For LiCl (rock salt), the question is at which strain along [001] under uniaxial stress the band gap reaches 9.03 eV, within 0.01 eV. Calculations with G0W0@PBE in VASP answer it one run at a time. The crystal structures used here had been relaxed beforehand with a different method, PBEsol. The calculations can only be carried out at a fixed set of settings, namely -1.6, -0.8, 0, +0.8 and +1.6 %.

Starting at −0.8 %, the calculation returns 9.09 eV. Since the result lies above the target and one run says nothing about the trend, a second run follows at −1.6 %. The result is 9.10 eV. Since the last change made things worse, the next run goes the other way, to 0 %. The result is 9.08 eV. Still short of the target, we push on to +0.8 %. The run there yields 9.03 eV. That result lies within the tolerance, and the search ends here, after four runs.